## A search over crystals of four elements for a chosen effective electron mass

In this exercise we look among 13 crystals of four elements for one with an effective electron mass of 0.151 mₑ, within 0.020 mₑ. The effective electron mass is calculated for one candidate at a time with PBE in CP2K 2026.2. Before starting, we gather the band gap of each candidate from earlier calculations in the following table.

```
candidate     structure  band gap (eV)
ZnGaInTe4           I-4            0.8
AlGa3InN5          Imm2            1.1
Sr2ZrHfO6          Pmma            3.7
Ca2HfPbO6          I4/m            2.1
Zn5CdSe3S3         P3m1            1.1
ZrSnPb2O6          I4/m            2.2
Zn2Cd4Te3Se3         Cm            0.4
Na3NbH6O7            R3            4.5
Zr4SN4O              Cm            2.0
MgCd5Te5Se           Cm            0.8
Li2Al2Se3S           Pm            1.0
Sr2YSbO6          Fm-3m            3.3
Zr2HfSiO8          Cmm2            2.5
```

Since earlier results for crystals of four elements show that those with a larger band gap mostly have a larger effective electron mass, we let the band gap guide our choice.

1. We begin the search with Sr2ZrHfO6, obtaining an effective electron mass of 0.602 mₑ.
2. Since we are above the target, the next candidate should have a smaller band gap. We choose Zr4SN4O, whose band gap is 2.0 eV, and get 0.636 mₑ.
3. The rule of thumb fails for Zr4SN4O, whose result lies further from the target than before. The band gap alone does not settle the matter, and we carry on. Since we are above the target, the next candidate should have a smaller band gap. We choose Zn2Cd4Te3Se3, whose band gap is 0.4 eV, and get 0.058 mₑ.
4. Too low. A crystal with a larger band gap should bring us closer, so we try ZnGaInTe4 with 0.8 eV, which gives 0.091 mₑ.
5. Because the value is below the target, we look for a larger band gap and take AlGa3InN5 (1.1 eV). Its result is 0.140 mₑ.

The search among the crystals is complete, since this one meets the target of 0.151 mₑ.